## Selecting from films that contain silicon by work function

Among 8 films that contain silicon, we look for one whose work function equals 3.6 eV to within 0.1 eV. The work function is calculated with PBE in GPAW 26.7.0, one candidate after another. Earlier calculations provide the mean nearest-neighbour distance for each of the candidates, and we collect these values in the table that follows.

| candidate | crystal structure | film | mean nearest-neighbour distance (Å) |
|---|---|---|---|
| BaSi2(11-20) | CdI2 type | 8.2 Å | 2.7649 |
| Zr9Si4C2(100) | – | 11 Å, C at the surface | 2.4217 |
| Si2Pb(11-20) | P3m1 | 6.3 Å | 2.5277 |
| WSi2(001) | – | 8 Å, Si at the surface | 2.5868 |
| BaScSiGe(010) | Amm2 | 8.5 Å | 2.7532 |
| PdPtSiGe(010) | Pmc2_1 | 12.3 Å | 2.4374 |
| WMoSi4(010) | – | 8 Å, Si at the surface | 2.5449 |
| SrSi(001) | Cmcm | 4.1 Å | 2.7703 |

For films that contain silicon, earlier results suggest that the mean nearest-neighbour distance and the work function tend to move in opposite directions: a larger mean nearest-neighbour distance mostly comes with a smaller work function. This helps us choose among the candidates. The first candidate is WSi2(001), and the calculation gives a work function of 4.5 eV. This is too high, so a crystal with a larger mean nearest-neighbour distance is chosen next: SrSi(001), with a mean nearest-neighbour distance of 2.7703 Å. It gives 2.4 eV. By a linear estimate from the last two results, the target should lie at a mean nearest-neighbour distance of about 2.6654 Å. The candidate left that comes nearest is BaScSiGe(010), with 2.7532 Å, and its result is 3.3 eV. At this point the search can go no further. The rule we have followed, together with what the calculations have shown, puts the mean nearest-neighbour distance of the wanted crystal somewhere between 2.5868 Å and 2.7532 Å, yet none of the remaining candidates lies there. Of everything computed in the three runs, the value for BaScSiGe(010) came closest, at 3.3 eV.